Screening crystals of four elements by band gap

Which of 9 crystals of four elements has a band gap of 0.59 eV, within 0.10 eV? The band gap is calculated with optB88-vdW in CP2K, one candidate at a time. Before these calculations, all structures were relaxed with a different method, LDA.

Each candidate comes with its mean atomic mass, which is already known:

| candidate | structure | mean atomic mass (u) |
|---|---|---|
| NaTi2BiO6 | P4mm | 42.37 |
| Zn2SiGeN4 | P2_1 | 35.94 |
| Sc3Al2InN6 | C2/m | 32.31 |
| Mg2SiGeN4 | P2_1 | 25.67 |
| Al2In2As3P | Pm | 67.42 |
| CsSc3Au2Te6 | C2/m | 118.94 |
| HfSi4GeN8 | R3m | 33.97 |
| SiGeSn2N4 | Pmc2_1 | 49.27 |
| GaB2AsN2 | Cm | 32.38 |

The choice of candidate rests on a trend from earlier results for crystals of four elements. Those with a higher mean atomic mass mostly show a smaller band gap.

First comes GaB2AsN2, whose band gap is 0.40 eV. This is too low, so the next candidate has a lower mean atomic mass: Mg2SiGeN4, at 25.67 u. It gives 3.76 eV. A straight line through the last two points reaches the target at a mean atomic mass near 32.00 u. Closest among the rest is Sc3Al2InN6, with 32.31 u, giving 1.40 eV. Outcome of the search: no crystal found. The guiding rule, applied to the data collected, narrows the mean atomic mass of the wanted crystal to the range from 32.31 u to 32.38 u. No candidate left untried has a mean atomic mass inside it. Closest so far: GaB2AsN2, at 0.40 eV.